**A search of crystals that contain hafnium for a given band gap**

Which of 10 crystals that contain hafnium has a band gap of 4.1 eV, within 0.1 eV? To find out, the band gap was calculated for one candidate after another with PBE in SIESTA 5.4.2. All structures had first been relaxed with PBEsol, and these relaxed structures were then used for the calculations.

The table below gives the mean atomic mass of every candidate, which was known beforehand.

```
candidate      structure  mean atomic mass (u)
HfSnO3              I4/m                  69.0
Ca2Hf4ZnSnO12       Immm                  58.5
HfZn2Ge           P4/mmm                  95.5
ZrHf3Se8           I-42m                 104.9
BaSrZrHfO6         F-43m                  59.1
ZrHf2SiO8           Amm2                  50.4
HfSi4C5             P3m1                  35.1
ZrHf2Si3N8            P1                  46.0
Sr2HfPbO6           Pmm2                  65.7
HfSiO4             I-4m2                  45.1
```

Among crystals that contain hafnium, previous results show that the band gap is mostly smaller where the mean atomic mass is higher, so the choice was guided by the mean atomic mass.

1. The calculation for HfZn2Ge, the first candidate, gives 0.0 eV.
2. The result falls short of the target, so HfSiO4 was chosen for its lower mean atomic mass (45.1 u). It gives 4.1 eV.

The result is within the tolerance of the target, which means this is the crystal being looked for. The search took two runs.